## Screening crystals of three elements by minimum direct gap

Among 15 crystals of three elements, one with a minimum direct gap of 1.651 eV, within 0.100 eV, is wanted. The calculations are done with revPBE in VASP, candidate by candidate. Before these calculations, the structures had been relaxed with another method, PBEsol.

For every candidate, the mean atomic mass is already known. It is given in the following table.

| candidate | mean atomic mass (u) |
|---|---|
| ScAlN2 (P3m1) | 24.99 |
| NaCuSe (P4/nmm) | 55.17 |
| ZrSi3C4 (P3m1) | 27.94 |
| GaInO3 (R-3) | 46.51 |
| In2AsP (Pm) | 83.88 |
| ZnIn2O4 (spinel) | 51.29 |
| Y2Si2O7 (P2_1/m) | 31.45 |
| Rb2Pd3Se4 (Fddd) | 89.56 |
| CuInS2 (I-42d) | 60.62 |
| Ti3GeO8 (P2) | 28.69 |
| LiNbS2 (P6_3/mmc) | 40.99 |
| Ge2SiN4 (P2_1/m) | 32.77 |
| ScNbO4 (P-4m2) | 33.64 |
| HfSiO4 (Cmmm) | 45.10 |
| HfSnO4 (P2_1/m) | 60.20 |

The choice of candidate is guided by earlier results for crystals of three elements, in which a higher mean atomic mass mostly came with a smaller minimum direct gap. The search starts with Rb2Pd3Se4, which gives 1.047 eV. The value lies below the target. We therefore choose a crystal with a lower mean atomic mass, namely In2AsP (83.88 u), which gives 0.193 eV. The result for In2AsP went the wrong way, despite the rule of thumb. The mean atomic mass alone does not settle the question, so we keep searching. Since the result is below the target, we look for a lower mean atomic mass. CuInS2, at 60.62 u, gives 0.169 eV. With CuInS2, the value moved away from the target. The rule of thumb does not hold here, which means the mean atomic mass is not all that counts. We continue. Since the result is below the target, we look for a lower mean atomic mass. LiNbS2, at 40.99 u, gives 1.650 eV. Since this is close enough to 1.651 eV, we have found the crystal and stop here after four runs.